Setting the minimum direct gap of La2MgS4 (spinel) with the pressure: a worked example

We want the minimum direct gap of La2MgS4 (spinel) to equal 1.600 eV, within 0.005 eV. The setting we vary is the pressure. Each run is a PBEsol calculation in FLEUR MaX-R8.1. Only the following settings can be chosen for a run: 0, 1.5, 3 and 4.5 GPa.

Let us start with 3 GPa. The result is 1.569 eV.

The value falls short of the target. To learn which way to go, we need another point. At 4.5 GPa we obtain 1.537 eV.

A straight line through the two latest points crosses the target at roughly 1.5 GPa. So we go to 1.5 GPa, the nearest setting. This gives 1.601 eV.

That is what we wanted. The target of 1.600 eV is reached within the tolerance, and the search ends after three runs.

Let us gather all the runs in one place. The table below shows them in the order they were made.

| pressure (GPa) | minimum direct gap (eV) |
|---|---|
| 3 | 1.569 |
| 4.5 | 1.537 |
| 1.5 | 1.601 |